Runs with PBE in VASP are used to find the biaxial strain in the (001) plane at which TiO2 (Fd-3m) reaches a maximum zone-centre phonon frequency without LO shift of 949.1 cm⁻¹. A deviation of up to 2.0 cm⁻¹ is accepted. Calculations can be done for -1.5, 0, +1.5 and +3 % and for no other setting.

First run: at 0 %, the value is 969.3 cm⁻¹.
The value is above the target. The direction is not yet known, so a second run follows at +3 %. It gives 948.8 cm⁻¹.
This falls within the tolerance of the target value, 949.1 cm⁻¹. The search ends after two runs.
Interpolated, the point where the value equals 949.1 cm⁻¹ lies near +2.96 %.